Which of the crystals of space group R3m has the minimum direct gap we want?

Using rVV10 in VASP 6.6.1, I calculate the minimum direct gap of 11 crystals of space group R3m one by one until one comes to 2.323 eV, within 0.050 eV. From earlier calculations I already know the mean nearest-neighbour distance of every candidate:

```
candidate,mean nearest-neighbour distance (Å)
MoTe2,2.7699
InBi2SbS6,2.7504
ScSbSe3,2.7621
MoSe2,2.5740
SnPbTeSe,3.1346
LiNO3,1.4235
InBiS3,2.7111
GeTe,2.8801
GeBiSbS4,2.7231
SnBiSbTe4,3.1498
GeBi2Te2Se2,2.9865
```

I choose the candidates using a trend from earlier results: among crystals of space group R3m, the minimum direct gap is mostly smaller where the mean nearest-neighbour distance is larger.

My first calculation is for MoSe2, which gives 1.372 eV.

This is too low, so I take a crystal with a smaller mean nearest-neighbour distance next: LiNO3, whose mean nearest-neighbour distance is 1.4235 Å. It gives 2.313 eV.

That fits 2.323 eV within the tolerance, and the search ends after two runs.